For Rb2S (antifluorite), we look for the strain along [001] under uniaxial stress that gives a mean nearest-neighbour distance of 3.374 Å, to within 0.001 Å. Each run is an r2SCAN calculation in VASP. We can carry out runs at 0, +0.75, +1.5 and +2.25 % and at no other settings.

Starting at 0 %, we find 3.366 Å.

So far the value is too low. Physics gives a clear hint here: stretching a crystal usually moves its atoms apart. Following that hint, we move to +0.75 % and obtain 3.370 Å.

A straight line through the last two runs reaches the target at about +1.50 %. The nearest setting available is +1.5 %, which gives 3.374 Å.

This meets the tolerance, and no further runs are needed.

For reference, every run from the steps above is collected in the following table, in the order in which it was made.

```
strain (%)  mean nearest-neighbour distance (Å)
0                                         3.366
0.75                                      3.370
1.5                                       3.374
```